**Screening of crystals that contain tantalum for a target formation energy**

Among 14 crystals that contain tantalum, a crystal with a formation energy of -0.7372 eV/atom within 0.1000 eV/atom is sought. The formation energy is calculated for one candidate at a time, with PBEsol in VASP 6.6.1. Earlier calculations give the mean nearest-neighbour distance of every candidate, as listed in the following table.

```
candidate              mean nearest-neighbour distance (Å)
SrTaPbBiO6 (Cm)                                     2.0851
HfTaNbN3 (Amm2)                                     2.2241
Ba3Ta2SnO9 (P6_3/mmc)                               2.1564
Ta4MoC5 (R-3m)                                      2.2072
TaFe3 (Fm-3m)                                       2.5187
Li2Ta2Te3O3 (R3)                                    2.2565
YTaNbInO8 (P2)                                      1.9625
TiTa2W2C5 (Imm2)                                    2.1723
TaBiO4 (I4_1/a)                                     1.9740
TaW3Si7Ge (Imm2)                                    2.6146
Ba2TaBiO6 (P4/mmm)                                  2.2527
BaTaNO2 (P4/mmm)                                    2.2159
Sr2LaTaO6 (R-3)                                     2.1346
ZrTaSi2 (Pm)                                        2.5329
```

Among crystals that contain tantalum, a larger mean nearest-neighbour distance has mostly gone with a higher formation energy in earlier results. The choice of candidate is guided by this.

For Ba3Ta2SnO9, the first candidate, a formation energy of -2.7912 eV/atom is obtained. With the result too low, ZrTaSi2 is calculated next, as its mean nearest-neighbour distance of 2.5329 Å is larger. The value obtained is -0.7379 eV/atom. The crystal sought is thereby found, and no further candidates are examined.